Which strain along [001] under uniaxial stress gives Ge3SnSe3S (Pmm2) the right volume per atom

So, for Ge3SnSe3S (Pmm2): which strain along [001] under uniaxial stress brings its volume per atom to 22.429 Å³, to within 0.020 Å³? We'll work it out with PBEsol, using GPAW. We can only run it at -1.5, -0.75, 0, +0.75 and +1.5 %, so those are the settings to pick from.

The first run, at 0 %, gives 22.326 Å³. We know that stretching a crystal usually gives it more volume. With the current value too low, the sensible next step is +1.5 %, and that gives 22.512 Å³. A linear estimate based on the last two runs says about +0.83 %. The nearest setting we have is +0.75 %, giving 22.420 Å³. That's within the tolerance of the target, so we can stop here.